Using MACE-MPA-0 in MACE 0.3.16, we go through 12 crystals that contain lanthanum one at a time, looking for a formation energy of -3.220 eV/atom within 0.090 eV/atom. Here is the mean nearest-neighbour distance for each candidate, taken from earlier calculations.

```
candidate    structure  mean nearest-neighbour distance (Å)
RbLaSn2O6       P4/mmm                               2.2176
LaAlO3              Cm                               1.8969
YbLaAl2O6        P-3m1                               1.9593
La8SnPb5           I-4                               3.2934
La4ZrHf3O14       R-3m                               2.1659
La2TiCuS6        Fm-3m                               2.5468
CaLaTi2O6        Fm-3m                               2.1252
La2MoSbS2        P-4m2                               2.8575
LaAl2BiO6       P4/mmm                               2.0614
LaAs         rock salt                               3.1016
LaLuAl2O6       P4/mmm                               2.0104
LaScAl2O6       P4/nbm                               1.9690
```

Earlier results give a guide for crystals that contain lanthanum: when the mean nearest-neighbour distance is larger, the formation energy is mostly higher as well.

We begin with LaAl2BiO6, which gives -2.807 eV/atom. The value is too high. Going to a smaller mean nearest-neighbour distance, the next candidate is LaAlO3 at 1.8969 Å, giving -3.247 eV/atom. That is within the tolerance, so the search is over.